Calculations with WC in SIESTA, made one candidate at a time, are used to find which of 11 crystals that contain titanium reaches a degree of spin polarisation near the Fermi level of 47 %, within 4 %.

Here are the candidates alongside their volume per atom, as found in earlier calculations.

| candidate | volume per atom (Å³) |
|---|---|
| Y3TiO6 (P-62m) | 16.9 |
| TiSn (P6_3mc) | 23.8 |
| TiCo (CsCl type) | 12.7 |
| La3TiO6 (P-62m) | 20.1 |
| TiMnPb2O6 (P4/mmm) | 11.7 |
| TiAu (CsCl type) | 16.8 |
| TiVO4 (Cmmm) | 10.1 |
| Ti2FeRuO6 (R3) | 10.2 |
| TiNbO4 (I-4m2) | 12.2 |
| TiCrPb2O6 (P4/mmm) | 11.7 |
| Sc3TiO6 (P-62m) | 13.9 |

Among crystals that contain titanium, a larger volume per atom has usually gone together with a lower degree of spin polarisation near the Fermi level. That pattern steers the search.

1. The search opens with TiCo, and the result is 10 %.
2. Too low, so we turn to a smaller volume per atom, choosing TiVO4 (10.1 Å³), which gives 99 %.
3. The last result is too high. Going to a larger volume per atom means TiNbO4, with 12.2 Å³, and its result is 45 %.

With that result, the search has found its crystal, after three runs.